We seek, among 10 crystals that contain tin, a crystal whose Young's modulus is 53.37 GPa, to within 8.00 GPa. Candidates are calculated one after another with SevenNet-l3i5 in SevenNet 0.13.0. Previous calculations supply the volume per atom for all candidates. They are listed below.

```json
[
  {"candidate": "Sn4TeSe3", "structure": "Cmmm", "volume per atom (Å³)": 28.93},
  {"candidate": "In3Ag2AuSn2", "structure": "Pm", "volume per atom (Å³)": 24.65},
  {"candidate": "Ba3HfSn2O9", "structure": "P-3m1", "volume per atom (Å³)": 14.72},
  {"candidate": "V2SnC", "structure": "P6_3/mmc", "volume per atom (Å³)": 13.74},
  {"candidate": "Sr2HfSnO6", "structure": "P4/m", "volume per atom (Å³)": 13.87},
  {"candidate": "In2CuSn2", "structure": "C2/c", "volume per atom (Å³)": 24.32},
  {"candidate": "Co3Ni3Sn4Te3S", "structure": "Cm", "volume per atom (Å³)": 18.95},
  {"candidate": "Si4GeSn", "structure": "Imm2", "volume per atom (Å³)": 23.20},
  {"candidate": "SnTeO4", "structure": "Cmmm", "volume per atom (Å³)": 13.70},
  {"candidate": "SnSb2O6", "structure": "R3", "volume per atom (Å³)": 15.63}
]
```

Among crystals that contain tin, a larger volume per atom has in earlier results mostly gone together with a lower Young's modulus. The search draws on this tendency.

The search starts with SnTeO4. The result is 159.16 GPa. Too high a result points to a crystal with a larger volume per atom. The choice is Si4GeSn, with 23.20 Å³. It yields 87.92 GPa. A straight line through the last two results puts the target at a volume per atom of about 27.81 Å³. Among the remaining candidates, Sn4TeSe3 comes nearest with 28.93 Å³, and it gives 56.51 GPa. Sn4TeSe3 meets the target of 53.37 GPa with 56.51 GPa, after three runs.